The shear modulus of crystals that contain nickel and selection of a candidate with the target value

The aim was to find which of 12 crystals that contain nickel has a shear modulus of 58.9 GPa to within 2.0 GPa. Candidates were calculated one after another with MACE at the MACE-MPA-0 level. Earlier calculations provide the volume per atom for every candidate. These values are given below.

| candidate | structure | volume per atom (Å³) |
|---|---|---|
| Ni3Pt5Si8Ge8 | I4/mmm | 16.580 |
| NiRh2Te4 | Cm | 22.092 |
| Fe2Ni6Pd3Pt | Pmm2 | 12.754 |
| Ni2MoSi3 | R3m | 13.886 |
| MnFeNi5Pt | Pmmm | 12.019 |
| In3Ni2Cu | Cmmm | 18.087 |
| Mn2ZnNi3 | P4/mmm | 12.420 |
| Al3CoNiPt | C2/m | 12.842 |
| Fe9NiPd2 | P4/mmm | 12.601 |
| Ni2Pd4GeSn2 | Pm | 15.948 |
| AlNi3 | Cu3Au type | 11.293 |
| TiNi4PbO8 | F-43m | 11.335 |

For crystals that contain nickel, earlier results indicate that the shear modulus is mostly lower when the volume per atom is larger. This relation was applied in selecting the candidates.

The search was started with Ni3Pt5Si8Ge8, giving 30.2 GPa.

The result lay below the target. Accordingly, a candidate with a smaller volume per atom was selected, namely MnFeNi5Pt (12.019 Å³), which gave 99.2 GPa.

A straight line through the last two results put the target at a volume per atom of about 14.683 Å³. Of the candidates left, Ni2MoSi3 came nearest, at 13.886 Å³, and gave 48.4 GPa.

Fitting a straight line to the last two results pointed to a volume per atom of about 13.500 Å³. Next was Al3CoNiPt, with 12.842 Å³, the nearest available. Result: 51.2 GPa.

Since the value fell short of the target, Fe9NiPd2, with a smaller volume per atom of 12.601 Å³, was calculated next, yielding 59.5 GPa.

This crystal is therefore the one that was sought, and the search was ended.